### Locating a wanted mean nearest-neighbour distance among crystals of space group P3m1

The task is to find which of 15 crystals of space group P3m1 has a mean nearest-neighbour distance of 2.736 Å, to within 0.020 Å. Calculations with PET-OMat-S in UPET 0.3.1 give the mean nearest-neighbour distance of one candidate at a time.

The following table gives the known mean atomic mass of all candidates.

```
candidate	mean atomic mass (u)
MgCuTe2	85.8
Ga6SbP5	57.9
Ga3BSbP3	54.3
HfSi3Ge2C2	54.0
LiNiSeS	44.2
CuSbTe2	110.1
Cd2TeO	92.1
AgPd2Sn2	111.6
Co6Cu5Ru3	69.6
Si2PbC3	49.9
MgCd2Te2Se	97.2
Co5Ni2Pt3	99.7
AlSb2As3	82.5
Al2AsP	40.0
TaW3Mo2N6	84.0
```

Earlier results indicate that, within crystals of space group P3m1, the mean nearest-neighbour distance is mostly larger where the mean atomic mass is higher. This trend guides the selection.

1. A calculation for LiNiSeS, the first candidate, yields 2.415 Å.
2. Since the value is too low, the search moves to AlSb2As3, whose mean atomic mass is higher at 82.5 u. Its result is 2.607 Å.
3. The last two results, joined by a straight line, reach the target at a mean atomic mass of about 108.2 u. Next comes CuSbTe2, the closest left at 110.1 u, which gives 2.694 Å.
4. That is too low, so the next candidate has a higher mean atomic mass: AgPd2Sn2, at 111.6 u. It gives 2.741 Å.

This crystal is the one the search looks for, so the search ends.